# Finding a target density among crystals of space group P1

Sought here is a crystal among 12 crystals of space group P1 with a density of 5.40 g/cm³, within 0.10 g/cm³. Values come from r2SCAN in the unnamed code, one candidate at a time. Listed below: the known mean atomic mass of all candidates.

| candidate | mean atomic mass (u) |
|---|---|
| AlIn5SbAs3N2 | 81 |
| Zn2Cd4Te5S | 104 |
| GeSn3Se2S6 | 65 |
| Zn2HgS3 | 71 |
| Zn4SiGe3N8 | 39 |
| Sc7Ga5Ge6O30 | 33 |
| Al4Ga4Si3GeO20 | 27 |
| Zn2HgTe3 | 119 |
| Zn2HgSe3 | 95 |
| Ga6In6Sb9AsP2 | 97 |
| TiSiGeSnO8 | 33 |
| La12Mg2InPb | 127 |

Earlier results for crystals of space group P1 show that those with a higher mean atomic mass mostly have a higher density. This guides the choice. For Sc7Ga5Ge6O30, the first candidate, the density is 4.55 g/cm³. Since the result falls short of the target, GeSn3Se2S6 follows, with a higher mean atomic mass of 65 u, and yields 3.74 g/cm³. This time the rule fails: GeSn3Se2S6 moves away from the target, so more than mean atomic mass is at play. The search proceeds. With the value too low, Zn2Cd4Te5S is tried next for its higher mean atomic mass of 104 u. Result: 5.58 g/cm³. Drawing a straight line through the last two points suggests a mean atomic mass of roughly 100 u, so Ga6In6Sb9AsP2 (97 u) is next. It gives 5.44 g/cm³. This crystal is the one sought, matching 5.40 g/cm³. The search ends after four runs.